The longitudinal speed of sound was to come to 6.82 km/s, within 0.09 km/s, for one of 9 crystals that contain tin. The candidates were calculated singly with MACE-MPA-0 in MACE 0.3.16.

Each candidate's mean atomic mass, known beforehand, is given in the table below.

\begin{tabular}{lrr}
\hline
candidate & structure & mean atomic mass (u) \\
\hline
Sc2TiSnO7 & Cm & 33 \\
Si3Ge3Sn2 & Cm & 67 \\
YMn6Si3Ge2Sn & P-6m2 & 59 \\
Si5SnC6 & P31m & 28 \\
Si2SnC & I-42d & 47 \\
SmFeNiSn2 & I-4m2 & 100 \\
Si3Sn2C & Cm & 56 \\
Sr2ZrSnO6 & Fm-3m & 48 \\
Ba3Sn2B6O16 & P-1 & 36 \\
\hline
\end{tabular}

Earlier results for crystals that contain tin showed that those with a higher mean atomic mass mostly had a lower longitudinal speed of sound. This guided the choice of candidates.

First, Si2SnC was calculated: 4.95 km/s.

This was too low, so a crystal with a lower mean atomic mass came next: Si5SnC6, whose mean atomic mass was 28 u. It gave 9.64 km/s.

By a straight line through the last two points, the target lay at a mean atomic mass of about 39 u. Among the remaining candidates Ba3Sn2B6O16 was nearest (36 u) and gave 4.90 km/s.

From the last two results, a linear estimate placed the target near a mean atomic mass of 33 u. The candidate closest to this, Sc2TiSnO7 with 33 u, gave 6.84 km/s.

This was the crystal that was sought, and the search stopped after four runs.